## Search over biaxial strain in the (001) plane for a target strain normal to the plane in Al8CuAg3 (C222)

Our aim was to locate the biaxial strain in the (001) plane at which Al8CuAg3 (C222) has a strain normal to the plane of 0.953 %, allowing a deviation of 0.200 %, and we did this through a series of PET-OMAD-S calculations in UPET. Our runs are restricted to -1.6, -0.8, +0.8 and +1.6 %, which means any answer must come from among these points.

We began at -1.6 % and obtained 1.835 %. The value obtained so far was too high, and since a crystal that is stretched in a plane usually gets thinner across it, the search moved to +0.8 %, which gave -0.949 %.

A linear estimate from the latest two points places the target at roughly -0.84 %, and the run at the nearest setting, -0.8 %, returned 0.921 %. This brought the search to an end after three runs: the setting -0.8 % gives 0.921 %, as close to 0.953 % as required.